The aim is to find, among 9 crystals of three elements, one with a maximum zone-centre phonon frequency without LO shift of 488.1 cm⁻¹, give or take 20.0 cm⁻¹. Candidates are calculated one by one with MACE-MPA-0 in MACE. The table below gives the known mean atomic mass of each candidate.

\begin{tabular}{lrr}
\hline
candidate & structure & mean atomic mass (u) \\
\hline
TaNbSe5 & C2/m & 96 \\
Zr3Sn3N8 & Imm2 & 53 \\
HfPt7Si8 & Pm & 111 \\
MnPt3O8 & C2/m & 64 \\
CrAuTe2 & P-3m1 & 126 \\
NdCuO2 & I4\_1/amd & 60 \\
SnSb2O6 & P-31m & 51 \\
TbInAs & P-6m2 & 116 \\
VWN2 & P3m1 & 66 \\
\hline
\end{tabular}

The choice is guided by a trend seen earlier for crystals of three elements: those with a higher mean atomic mass tend to have a lower maximum zone-centre phonon frequency without LO shift.

First up is CrAuTe2, which gives 165.0 cm⁻¹.

The result is below the target. Moving to a lower mean atomic mass, we try VWN2 (66 u), which gives 500.7 cm⁻¹.

That matches 488.1 cm⁻¹ closely enough, so this crystal is the one.